This memo reports a search among 14 crystals of four elements for one with an effective hole mass of 0.23 mₑ, to within 0.04 mₑ. Candidates are calculated one after another with PBEsol using VASP. Earlier calculations give the minimum direct gap for every candidate, as listed below.

```
candidate    structure  minimum direct gap (eV)
K4AgAuBi2         C2/m                     1.12
Zn3Cd5Se7S         R3m                     0.53
K2SI3Br3           R3m                     0.89
Y2ScInN4          R-3m                     1.42
MgCd5SeS5         P3m1                     0.94
ZnCd5TeSe5          Cm                     0.37
Sc3AlInN5         Imm2                     0.97
MgCd5Te4Se2       P3m1                     0.42
ScAl2GaO6        P-3m1                     3.37
YSc2InN4          P2/m                     0.69
Ba2TaBiS6        Fm-3m                     1.05
LiAl4Ag3O8          C2                     1.40
SrLaInO4          I4mm                     3.65
SrCaAsI           Pmm2                     1.02
```

Among crystals of four elements, a larger minimum direct gap has mostly gone with a larger effective hole mass in earlier results, and the search uses this as a guide.

The first candidate is SrLaInO4, and its effective hole mass comes out as 0.71 mₑ. The value is above target. A smaller minimum direct gap should help, so ScAl2GaO6 (minimum direct gap 3.37 eV) was run next and gives 0.86 mₑ. ScAl2GaO6 goes against the rule of thumb, showing that minimum direct gap does not fully determine the result. Further candidates follow. Next, Y2ScInN4, picked for its smaller minimum direct gap of 1.42 eV because the last value was too high. It returns 0.54 mₑ. That is too high, so a crystal with a smaller minimum direct gap is next: K4AgAuBi2, with a minimum direct gap of 1.12 eV. It gives 1.16 mₑ. The result for K4AgAuBi2 moved away from the target, against the rule of thumb, so minimum direct gap is not all that counts. The search continues. With the result too high, the search moves to ZnCd5TeSe5, whose minimum direct gap is 0.37 eV, a smaller value. It yields 0.13 mₑ. Linear estimate from the last two results: a minimum direct gap of about 0.44 eV. The closest candidate left is MgCd5Te4Se2, at 0.42 eV, which yields 0.21 mₑ. Target of 0.23 mₑ met. This crystal is the one the search was after.